**Co2NiCu (Pmm2): adjusting the biaxial strain in the (001) plane to set the volume per atom**

The question is at which biaxial strain in the (001) plane the volume per atom of Co2NiCu (Pmm2) reaches 10.476 Å³, within 0.020 Å³. I answered it with PBEsol calculations in VASP. The set of possible settings is fixed: -3.6, -2.4, -1.2 and 0 %.

At -2.4 %, the first calculation gives 10.349 Å³. So far the value is too low. The next setting follows from the fact that stretching a crystal usually gives it more volume, which points to 0 %. Its result is 10.624 Å³. A straight line through the last two runs reaches the target at about -1.3 %. The nearest available setting is -1.2 %, which gives 10.482 Å³. That is within the tolerance, so the search stops here.

Here are all the runs described above, in the order they were made:

\begin{tabular}{lr}
\hline
strain (\%) & volume per atom (Å³) \\
\hline
-2.4 & 10.349 \\
0 & 10.624 \\
-1.2 & 10.482 \\
\hline
\end{tabular}